Here the biaxial strain in the (001) plane is varied until the strain normal to the plane of GaCuTe2 (I-42d) comes to −1.346 %, allowing 0.200 % either way. Each run is a PBE calculation in VASP. Runs can be set up at -1.6, -0.8, +0.8 and +1.6 %, but not at any setting other than these.

I started at +1.6 %, which gives −1.678 %. So far the result is too low, and because a crystal that is stretched in a plane usually gets thinner across it, the search moves to +0.8 %. That run gives −0.819 %. Between the neighbouring settings +0.8 % and +1.6 % the result passes through −1.346 %, but neither run lands within tolerance, so no setting qualifies. The nearest is +1.6 %, giving −1.678 %. A linear estimate between the two places the target near +1.29 %.